**Hf2FeNiO6 (R3): adjusting the biaxial strain in the (0001) plane to match a given density**

The task: find the biaxial strain in the (0001) plane at which Hf2FeNiO6 (R3) has a density of 8.18 g/cm³, give or take 0.02 g/cm³. Each trial is a PBEsol calculation run in VASP 6.6.1. Keep in mind that results can be obtained for 0, +1.5, +3 and +4.5 % only, so those are the settings we can check.

We start at 0 %. The result is 8.42 g/cm³.
The value so far is too high. Since stretching a crystal usually lowers its density, the next setting should be +3 %. It gives 8.18 g/cm³.
That is close enough to the target of 8.18 g/cm³, and we can stop.